# Setting the band gap of Ge (diamond) by thickness of a hydrogen-capped film with (001) faces

The question is at which thickness of a hydrogen-capped film with (001) faces the band gap of Ge (diamond) reaches 1.153 eV, within 0.040 eV. I answered it with PBEsol calculations in VASP. At the moment the only settings I can compute are 5.7, 7.1, 8.5 and 9.9 Å.

I started at 5.7 Å. That gives 1.789 eV.

Since the first run already used a setting at the end of the range, there was nowhere to go but back. Its value had been too high. I moved to 7.1 Å. That run gives 1.440 eV.

The direction was right, the distance too short. The next run, at 8.5 Å, gives 1.161 eV.

That result meets the target within the tolerance. No further runs are needed.

I have put every run in the table below, in order.

\begin{tabular}{lr}
\hline
thickness (Å) & band gap (eV) \\
\hline
5.7 & 1.789 \\
7.1 & 1.440 \\
8.5 & 1.161 \\
\hline
\end{tabular}